Among 10 crystals of the CsCl type, one with a lattice parameter a of 3.244 Å within 0.030 Å is sought. MS2 calculations in GPAW 26.7.0 treat one candidate at a time.

Known values of mean atomic mass for all candidates:

| candidate | mean atomic mass (u) |
|---|---|
| YSb | 105 |
| AlPd | 67 |
| LaAg | 123 |
| MnHg | 128 |
| ZrRu | 96 |
| MnPd | 81 |
| AgRu | 104 |
| ScAg | 76 |
| TiAu | 122 |
| TiRu | 74 |

In earlier results for crystals of the CsCl type, those whose mean atomic mass is higher mostly have a larger lattice parameter a. The selection follows this rule, restricted to crystals of the CsCl type. Starting with AgRu, the calculated lattice parameter a is 3.106 Å. The result falls short of the target. Next is TiAu, whose mean atomic mass is higher at 122 u, and it gives 3.244 Å. This crystal is the one sought, and the search ends after two runs.